Setting the change in volume per atom of SrS (rock salt) by pressure

At what pressure does the change in volume per atom of SrS (rock salt) reach −11.285 %, within 0.400 %? Calculations with PBEsol in VASP answer this. Calculations can be done for 2, 4, 6 and 8 GPa and for no other setting.

Start at 6 GPa. This gives −8.811 %.

This is too high. With a single run the direction is unknown, so we test 2 GPa and get −3.419 %.

A linear estimate from the last two points gives about 7.8 GPa. We run the closest available setting, 8 GPa, and get −11.011 %.

This is within the tolerance. The search ends.

Here are all the runs, in the order they were done.

<table>
<tr><th>pressure (GPa)</th><th>change in volume (%)</th></tr>
<tr><td>6</td><td>−8.811</td></tr>
<tr><td>2</td><td>−3.419</td></tr>
<tr><td>8</td><td>−11.011</td></tr>
</table>